The mean nearest-neighbour distance of BiFeO3 (R3c) as a function of biaxial strain in the (0001) plane

The study seeks the biaxial strain in the (0001) plane at which BiFeO3 (R3c) has a mean nearest-neighbour distance of 2.011 Å, within 0.001 Å. We run PBEsol in VASP to find it. Runs are available at -1.5, 0, +1.5 and +3 % and at no other setting.

At +1.5 %, the first calculation yields 2.019 Å. With the value too high, the study turns to the side that the physics favours, because stretching a crystal usually moves its atoms apart. It runs 0 % and obtains 2.011 Å. The value is close enough to the target, so the search concludes after two runs.